The search here runs through 9 films with (100) faces that contain sulfur, looking for a surface energy of 1.985 J/m² within 0.009 J/m². Each candidate is calculated in turn with PET-OMat-S+D3(BJ), using UPET 0.3.1.

Each candidate's mean nearest-neighbour distance has been calculated before, and the values are listed below.

| candidate | crystal structure | film | mean nearest-neighbour distance (Å) |
|---|---|---|---|
| AgAuS(100) | Cmcm | 8.9 Å | 2.43 |
| MgCd4TeS4(100) | I-4m2 | 8.6 Å | 2.51 |
| Zn2SeS(100) | Pmn2_1 | 7.8 Å | 2.32 |
| Ag2S(100) | Cmcm | 9.3 Å | 2.45 |
| ZnCd2SeS2(100) | Imm2 | 6.1 Å | 2.40 |
| RuS2(100) | Pnnm | 11.3 Å | 2.22 |
| CdHgS2(100) | Pca2_1 | 10.8 Å | 2.49 |
| ZnHg2TeS2(100) | Imm2 | 8.6 Å | 2.42 |
| ZnCd2S3(100) | C2 | 6.0 Å | 2.36 |

Among films with (100) faces that contain sulfur, a larger mean nearest-neighbour distance has mostly gone together with a lower surface energy in earlier results, and that pattern guides the search.

First up is MgCd4TeS4(100), with a result of 0.514 J/m². Since the value is below the target, Zn2SeS(100) follows, its mean nearest-neighbour distance of 2.32 Å being smaller. It returns 0.533 J/m². To bring the value up, a crystal with a smaller mean nearest-neighbour distance is chosen: RuS2(100), at 2.22 Å. It gives 1.988 J/m². This crystal fits, and the search ends here.